Runs with PBE in the unnamed plane-wave code are used to find the pressure at which ZrHf2TiO8 (R3m) reaches a lattice parameter c of 34.488 Å. A deviation of up to 0.020 Å is accepted. Calculations are available only at 0, 2, 4, 6 and 8 GPa.

At 0 GPa, the first run gives 34.583 Å. A result that is too high calls for a change of setting. The change is chosen because pressure usually shortens the lattice parameters. 4 GPa is taken next. It yields 34.397 Å. A straight line through the last two runs reaches the target at about 2.0 GPa. The nearest available setting is 2 GPa. It gives 34.489 Å. This value is close enough to the target. The search is complete.